Screening of crystals of two elements for a target maximum zone-centre phonon frequency without LO shift

We searched 13 crystals of two elements for a crystal whose maximum zone-centre phonon frequency without LO shift equals 403 cm⁻¹ to within 10 cm⁻¹, calculating one candidate at a time with r2SCAN in GPAW.

Known values of the mean atomic mass for all candidates were as follows.

| candidate | structure | mean atomic mass (u) |
|---|---|---|
| Al3Ni | Pmmm | 34.91 |
| Si3Ge5 | Pmm2 | 55.93 |
| SrTl | CsCl type | 146.00 |
| PbBr2 | rutile | 122.34 |
| TaGa | Cmmm | 125.34 |
| V2Co | antifluorite | 53.61 |
| NbAs | I4_1md | 83.91 |
| CoSi2 | fluorite | 38.37 |
| Al3Pt2 | P-3m1 | 94.22 |
| Ir2Si | P6_3/mmc | 137.51 |
| Si3As4 | P-43m | 54.85 |
| SiGe | Pmm2 | 50.36 |
| Ge3Sn | P-4m2 | 84.15 |

Earlier results for crystals of two elements had shown a tendency for those with a higher mean atomic mass to have a lower maximum zone-centre phonon frequency without LO shift, and the search made use of this.

Starting with SrTl, we obtained 92 cm⁻¹.

The result was too low, so a crystal with a lower mean atomic mass was chosen next: CoSi2, with a mean atomic mass of 38.37 u. It gave 348 cm⁻¹.

Since the value fell short of the target, the next candidate had a lower mean atomic mass. This was Al3Ni (34.91 u), which gave 401 cm⁻¹.

This value agreed with the target of 403 cm⁻¹ within the tolerance, and the crystal was taken as the one sought.